Calculations at the SevenNet-0 level in SevenNet were used to locate the biaxial strain in the (001) plane at which GaInSbP (Pm) attains a volume per atom of 27.922 Å³, to within 0.040 Å³. Runs can be carried out only at -1.5, -0.75, 0, +0.75 and +1.5 %, with no intermediate settings.

Starting at 0 %, we obtain 28.116 Å³. It is known that stretching a crystal usually gives it more volume. As the value reached so far is too high, the search moves to the side this points to, where -1.5 % gives 27.679 Å³. A straight line through the last two runs reaches the target at about -0.67 %. The nearest available setting is -0.75 %, which gives 27.898 Å³. The value is within the tolerance, which ends the search.